**Exercise: screening crystals of three elements for a target band gap**

There are 8 candidates, all of them crystals of three elements. We want one with a band gap of 4.814 eV, accurate to 0.200 eV. The calculations use HSEsol, run in VASP 6.6.1. Before these calculations, all structures had been relaxed with PBEsol. Each candidate's mean atomic mass is given below. These values are known before the search begins.

```
candidate          mean atomic mass (u)
HfTiO4 (P2_1)                        48
TiSn3S8 (R-3m)                       55
Si2Ge3Sn3 (Cm)                       79
AlIn2N3 (Immm)                       50
YScO3 (P3m1)                         36
Zn3TeSe2 (P-3m1)                     80
Cd2TeS (P3m1)                        96
In3SbAs2 (Cmc2_1)                   103
```

Among crystals of three elements, a higher mean atomic mass mostly goes with a smaller band gap. This is known from earlier results. It helps us choose the next candidate.

1. The search begins with In3SbAs2, which gives 0.359 eV.
2. The last result lies below the target. We pick TiSn3S8, since its mean atomic mass of 55 u is lower. Its result is 1.238 eV.
3. The result falls short of the target. The next candidate should have a lower mean atomic mass. We take YScO3, whose mean atomic mass is 36 u, and obtain 5.331 eV.
4. The last result lies above the target. We pick HfTiO4, since its mean atomic mass of 48 u is higher. Its result is 3.979 eV.

Step one is to fix the range. By the search rule and the results so far, the mean atomic mass of the wanted crystal lies between 36 u and 48 u. Step two is to compare the untried candidates with this range. No candidate falls within it. The closest result stays with YScO3, at 5.331 eV.